## The mean nearest-neighbour distance of crystals that contain cobalt: a search for a given value

Which of 12 crystals that contain cobalt has a mean nearest-neighbour distance of 2.452 Å, within 0.020 Å, is examined here with SevenNet-l3i5 in SevenNet 0.13.0, the mean nearest-neighbour distance being calculated for one candidate at a time. The following table gives the mean atomic mass of every candidate, which is known in advance.

| candidate | mean atomic mass (u) |
|---|---|
| CoNi4Si10 (R-3m) | 38.3 |
| FeCoP (Pnma) | 48.6 |
| Co2Si (Pnma) | 48.7 |
| MnCoB2 (Amm2) | 33.9 |
| TaCo2Ir (P4/mmm) | 122.8 |
| InFeCo2 (Heusler) | 72.1 |
| CrCo2Si (Heusler) | 49.5 |
| CoNi3 (Cu3Au type) | 58.8 |
| CoNiPd2 (Pmm2) | 82.6 |
| CoNiGe (P6_3/mmc) | 63.4 |
| CoNi2Ru3Si3 (I-4m2) | 62.6 |
| Al2Co2Cu (I4/mmm) | 47.1 |

For crystals that contain cobalt, it is known from earlier results that the mean nearest-neighbour distance is mostly larger where the mean atomic mass is higher. This relation served as a guide in the search.

The search is begun with MnCoB2, giving 1.967 Å. The value is too low, and CoNiPd2, having a higher mean atomic mass of 82.6 u, is therefore examined. It gives 2.498 Å. A straight line through the last two results places the target at a mean atomic mass of about 78.4 u. Of the remaining candidates, InFeCo2 comes nearest (72.1 u) and gives 2.590 Å. The value for InFeCo2 does not follow the rule of thumb and lies further from the target. Other factors besides the mean atomic mass must therefore play a role, and the search goes on. To lower the result, a crystal with a lower mean atomic mass is selected: CrCo2Si (49.5 u). Its calculation yields 2.440 Å. This crystal meets the target within the tolerance and is thus the one being looked for.